This entry identifies which of 10 crystals of space group P6_3mc that contain carbon has an elastic constant C11 of 341 GPa, within 8 GPa. It calculates the elastic constant C11 for one candidate at a time with PET-OMat-S in UPET.

Earlier calculations provide the mean nearest-neighbour distance of every candidate. The table shows these values.

\begin{tabular}{lr}
\hline
candidate & mean nearest-neighbour distance (Å) \\
\hline
GePbC2 & 2.07 \\
Si3GeC2 & 1.99 \\
NbSiC2 & 1.97 \\
Zr3SiC4 & 2.00 \\
MoGe2C3 & 2.00 \\
GeSn2C & 2.35 \\
TaAlMoC & 2.30 \\
ScAuC & 2.31 \\
TiNbC2 & 2.10 \\
Si2GeC3 & 1.90 \\
\hline
\end{tabular}

In earlier results for crystals of space group P6_3mc that contain carbon, the elastic constant C11 is mostly lower when the mean nearest-neighbour distance is larger. The candidates are chosen with this in mind.

The first candidate is ScAuC. Its elastic constant C11 is 146 GPa.

That is too low, so the next candidate has a smaller mean nearest-neighbour distance: Si3GeC2, with a mean nearest-neighbour distance of 1.99 Å. It gives 213 GPa.

Since the value lies below the target, the search picks Si2GeC3, whose mean nearest-neighbour distance of 1.90 Å is smaller. It gives 435 GPa.

By a linear estimate, the target corresponds to a mean nearest-neighbour distance of about 1.94 Å. Of the candidates left, NbSiC2 with 1.97 Å comes closest and returns 327 GPa.

The search ends without a match. The results so far and the rule that guides the search place the wanted crystal at a mean nearest-neighbour distance between 1.90 Å and 1.97 Å, but no untried candidate falls in that range. The closest result belongs to NbSiC2, at 327 GPa.